Target: a minimum direct gap of 1.333 eV for K2PdC2 (P-3m1), within 0.010 eV. Setting: strain along [0001] under uniaxial stress. Method: PBE in VASP. Calculations are available only at -1.2, 0, +1.2 and +2.4 %.

The first run, at 0 %, gives 1.406 eV. This exceeds the target. A single run gives no direction. At -1.2 %, the result is 1.336 eV. It matches the target of 1.333 eV within the tolerance. No further runs are needed.